We now seek, among 11 crystals of space group C2, a crystal with a mean nearest-neighbour distance of 1.923 Å, allowing 0.050 Å. The mean nearest-neighbour distance is obtained with PET-OMat-S in UPET 0.3.1 for one candidate after another.

The following table lists the known mean atomic mass of every candidate.

```
candidate    mean atomic mass (u)
AlIn3Ag4Se8                  89.7
Li2Pd7Pt7                   132.8
Ni3Pd3C2                     64.9
Al2Ga3In3P8                  53.5
LiAlAs2O7                    26.9
Pb4Te2SeS                   149.4
YAlN2                        36.0
In2Cu2TeS3                   72.6
TiTa2Si3Ge3                  79.1
SiSn2CO8                     33.8
Mg5Al3                       25.3
```

Within crystals of space group C2, earlier results show a higher mean atomic mass mostly paired with a larger mean nearest-neighbour distance, and this is what guides the choice here.

We begin with LiAlAs2O7 and obtain 1.751 Å.

The result lies below the target. We therefore turn to a crystal with a higher mean atomic mass, namely YAlN2 (36.0 u), and obtain 1.966 Å.

The result meets the target of 1.923 Å within the tolerance, and this crystal is the one sought.